Which pressure gives AlBPN (P3m1) a lattice parameter a of 3.116 Å, within 0.002 Å? This is found by calculation, with PBEsol in CP2K 2026.2. No setting other than 0, 2, 4 and 8 GPa can be run.

Starting at 0 GPa, the value comes out at 3.164 Å. So far the result is too high. It is known that pressure usually shortens the lattice parameters. The search therefore moves to 4 GPa, which gives 3.140 Å. On a linear estimate the target lies at about 8.0 GPa. The nearest setting that can be used is 8 GPa. It gives 3.117 Å. This is close enough, and the search ends.